In this example we search for a value of the biaxial strain in the (10-10) plane. At that value, the minimum optical phonon frequency of Mg (hcp) should be 117.9 cm⁻¹, give or take 2.0 cm⁻¹. We use PBEsol in GPAW 26.7.0 for every run. Keep in mind that only a few settings are available. They are -1.5, 0, +1.5 and +3 %.

Let us start with 0 %. The result is 131.9 cm⁻¹. This value is too high. One run does not tell us which way to go. So we make a second run at +3 %, which gives 112.8 cm⁻¹. A linear estimate from the last two runs points to about +2.2 %. We cannot use that exact value. The closest setting is +1.5 %, and it gives 121.9 cm⁻¹. We are left with two neighbouring settings, +1.5 % and +3 %. Their results enclose the target, 117.9 cm⁻¹. Still, neither is close enough. The best we have is +1.5 %, which gives 121.9 cm⁻¹. A linear estimate puts the target at about +2.2 %.

Here are all the runs from this text, one per row, in the order they were made.

| strain (%) | min. optical phonon at Γ (cm⁻¹) |
|---|---|
| 0 | 131.9 |
| 3 | 112.8 |
| 1.5 | 121.9 |